### Finding the biaxial strain in the (0001) plane that gives TiSiC2 (R3m) a chosen density

At which biaxial strain in the (0001) plane does the density of TiSiC2 (R3m) reach 3.454 g/cm³, within 0.005 g/cm³? Calculations with MACE-MPA-0 in MACE answer this. For this question the available settings are -0.75, 0, +0.75 and +1.5 %, and the answer must be drawn from among them.

A first calculation at 0 % yields 3.522 g/cm³. It helps here to recall that stretching a crystal usually lowers its density. The value obtained so far is too high, so the next run uses +0.75 %, on the side this indicates, and yields 3.488 g/cm³.

A straight line through the last two points meets the target at about +1.50 %. The nearest available setting, +1.5 %, yields 3.455 g/cm³. The result meets the target of 3.454 g/cm³ within the tolerance, which ends the search after three runs.